Here we look for a crystal among 11 films with (100) faces that contain silver with a work function of 3.89 eV, within 0.03 eV, calculating the work function with PBE in GPAW candidate by candidate. From earlier calculations, the candidates have the following values of mean nearest-neighbour distance.

```
candidate        crystal structure                     film  mean nearest-neighbour distance (Å)
SrCoAgAs2(100)              P4/nmm                    8.7 Å                                 2.59
Co2Cu4Ag(100)                 C2/m                   10.5 Å                                 2.47
Cu2AgAuSn2(100)               I4mm                    6.3 Å                                 2.68
In4CuAg(100)                  I422                   10.3 Å                                 2.77
Y3Ag2(100)                  P4/mbm                    4.2 Å                                 3.00
ScAgHg(100)                      –   7 Å, Hg at the surface                                 2.91
Hf4InAg(100)                  C2/m                    5.8 Å                                 2.98
TiAg(100)                   P4/nmm                   10.2 Å                                 2.80
Ti3Al10Ag2(100)                  –  11 Å, Ag at the surface                                 2.68
MgScAg(100)                      –   7 Å, Mg at the surface                                 2.91
Cu2AgSn(100)                P2_1/m                   10.0 Å                                 2.65
```

As a guide, earlier results show that films with (100) faces that contain silver with a larger mean nearest-neighbour distance mostly have a smaller work function. Starting with MgScAg(100), the calculation gives 3.56 eV. That is below the target. Next comes TiAg(100), with a smaller mean nearest-neighbour distance of 2.80 Å, and it gives 3.62 eV. To bring the value up, a crystal with a smaller mean nearest-neighbour distance is needed. Cu2AgAuSn2(100), with a mean nearest-neighbour distance of 2.68 Å, gives 4.35 eV. A straight line through the last two results puts the target at a mean nearest-neighbour distance of about 2.76 Å. Of the candidates left, In4CuAg(100) comes nearest, at 2.77 Å, and gives 3.91 eV. This crystal is within the tolerance, and the search is complete.